The question addressed here is what strain along [100] under uniaxial stress gives BN (Fmm2) a volume per atom of 8.71 Å³, to within 0.01 Å³. Each step is a calculation with LDA, carried out in CP2K. The available settings are limited to -2.4, -1.2, 0, +1.2 and +2.4 %.

At 0 %, the starting point, the result is 8.84 Å³. The current value is too high, and stretching a crystal usually gives it more volume. The search therefore continued with −1.2 %, which produced 8.77 Å³. From a linear estimate the target should lie at roughly −2.2 %. The run is made at −2.4 %, the closest available setting, and returns 8.71 Å³. That lies close enough to 8.71 Å³, and the search stops after three runs.